# Locating the strain along [001] under uniaxial stress at which Ag (bcc) attains a given Fermi velocity

The aim here is to find the strain along [001] under uniaxial stress for which Ag (bcc) has a Fermi velocity of 13.73 ×10⁵ m/s, within 0.01 ×10⁵ m/s, using LDA calculations in Elk 10.4.9. The geometries were taken from a preceding relaxation with r2SCAN. Runs are limited to 0, +1.2, +2.4 and +3.6 %, and no intermediate settings are available.

A first calculation is made at +1.2 % and gives 13.65 ×10⁵ m/s. This is too low, and a single run does not show which way to go, so a second run is made at +2.4 %. It gives 13.68 ×10⁵ m/s. The last two results define a straight line that meets the target at about +4.4 %. At +3.6 %, the nearest setting available, the value is 13.73 ×10⁵ m/s. With this, the target of 13.73 ×10⁵ m/s is met within the tolerance, and the search stops here.